At which pressure does the density of TiCo2Mo2Si3 (Cmcm) reach 7.084 g/cm³, to within 0.009 g/cm³? We answer this with PBE calculations in GPAW 26.7.0. Keep in mind that runs can be done only at 0, 2, 4 and 6 GPa.

At 4 GPa, the first result is 7.028 g/cm³. Because pressure raises the density, a value that is too low calls for 6 GPa next. This run gives 7.089 g/cm³. That is close enough to the target of 7.084 g/cm³, and the search stops. An interpolation between the runs puts the exact value of 7.084 g/cm³ at about 5.84 GPa.